## Search among films that contain aluminium for a target electron affinity

This section describes how I searched 8 films that contain aluminium for an electron affinity of 2.45 eV (within 0.09 eV), computing the electron affinity for each candidate in turn with PBE in ABINIT 10.8.3. Before these calculations, I relaxed all structures with PBEsol. Earlier calculations provide the band gap for each candidate, as listed in the following table.

| candidate | crystal structure | film | band gap (eV) |
|---|---|---|---|
| AlP(110) | zinc blende | 5.8 Å | 0.38 |
| AlN(110) | zinc blende | 9.3 Å | 2.63 |
| Al2O3(0001) | – | 9 Å, Al at the surface | 4.89 |
| Sc5AlN6(10-10) | P31m | 5.4 Å | 0.93 |
| Al3InO6(0001) | – | 9 Å, In at the surface | 2.11 |
| Al2Si2O7(001) | C2/c | 4.4 Å | 3.80 |
| AlGa2P3(11-20) | P3m1 | 7.7 Å | 1.26 |
| AlH3(010) | Pnnm | 3.7 Å | 3.24 |

I picked the next candidate using a trend seen in earlier results for films that contain aluminium, where those with a larger band gap mostly have a smaller electron affinity.

The first candidate is AlN(110), whose electron affinity comes out as 3.03 eV.

To bring the result down, I turned to Al2Si2O7(001), which has a larger band gap of 3.80 eV. Its result is 2.47 eV.

With this result, the crystal meets the target value 2.45 eV, and no further candidates were needed.